The task was to identify which of 9 crystals that contain molybdenum has a minimum direct gap of 1.5 eV within 0.1 eV. The minimum direct gap was computed successively for individual candidates with HSE06@PBE in GPAW. Prior to these calculations, the geometries were relaxed with rVV10. The candidates and their previously known mean atomic mass are as follows.

```
candidate,structure,mean atomic mass (u)
WMoTe3S,P3m1,115.8
Mo2Te3Se,P3m1,108.9
WMoSe4,Pmma,99.3
MoTeSe,P-6m2,100.8
WMoTe4,Pmmn,131.7
WMoS4,P-3m1,68.0
WMoO6,Pmc2_1,47.0
W3MoS8,P-6m2,75.3
WMoSe4,P-6m2,99.3
```

Among crystals that contain molybdenum, a higher mean atomic mass has mostly been found together with a smaller minimum direct gap in earlier results, and the selection of candidates was guided accordingly.

The calculation for WMoS4, taken first, gives 2.1 eV. To lower the result, we selected a crystal with a higher mean atomic mass: W3MoS8, at 75.3 u. Its calculation yields 2.1 eV. With the value above the target, the search moved to WMoSe4 (Pmma), a crystal with a higher mean atomic mass (99.3 u), which gives 1.5 eV. As this value matches the target within the tolerance, the search ends with this crystal, after three runs in total.